# Target band gap among crystals that contain aluminium

Among 9 crystals that contain aluminium, one with a band gap of 4.8 eV ± 0.2 eV is to be found. HSEsol calculations in VASP are made for one candidate at a time. All structures had been relaxed beforehand, with r2SCAN. The candidates are listed with their known mean atomic mass.

| candidate | structure | mean atomic mass (u) |
|---|---|---|
| Al4PN3 | Pm-3m | 22.62 |
| MgHfAl2O6 | R32 | 35.28 |
| AlGa3SbAs3 | Pmm2 | 72.83 |
| ScAlO3 | cubic perovskite | 23.99 |
| Al2GaB3N6 | P3m1 | 20.01 |
| Al5InN6 | P2/m | 27.81 |
| AlGa6InSb8 | F-43m | 95.89 |
| Al3Ga2Sb5 | Imm2 | 82.92 |
| Al5BN6 | P3m1 | 19.15 |

Among crystals that contain aluminium, a higher mean atomic mass has mostly been found together with a smaller band gap in earlier results. The choice of the next candidate was guided by this.

1. First, Al4PN3 is tried, giving 1.6 eV.
2. The value lies below the target, and a candidate with a lower mean atomic mass is taken: Al5BN6 (19.15 u), which gives 5.5 eV.
3. The value lies above the target, and a candidate with a higher mean atomic mass is taken: Al2GaB3N6 (20.01 u), which gives 4.8 eV.

This crystal matches the target of 4.8 eV within the tolerance and is taken as the result of the search.